r2SCAN+rVV10 calculations with VASP 6.6.1 locate the thickness of a film with (010) faces giving WMo (Cmmm) a density of states near the Fermi level of 0.93 states/eV per atom (tolerance 0.01 states/eV per atom). Geometries come from an earlier relaxation with PBE. The accessible settings are restricted to 4.5, 6.7, 9 and 11.2 Å.

At 11.2 Å, the result is 0.66 states/eV per atom. The first run, at an extreme setting, gave a value too low, so only settings on one side remain. 9 Å is next and gives 0.73 states/eV per atom. Continuing beyond the last setting to 6.7 Å gives 0.81 states/eV per atom. The direction is right, the step too small. At 4.5 Å, further on, the result is 0.93 states/eV per atom. The result lies within tolerance, so the search stops after four runs.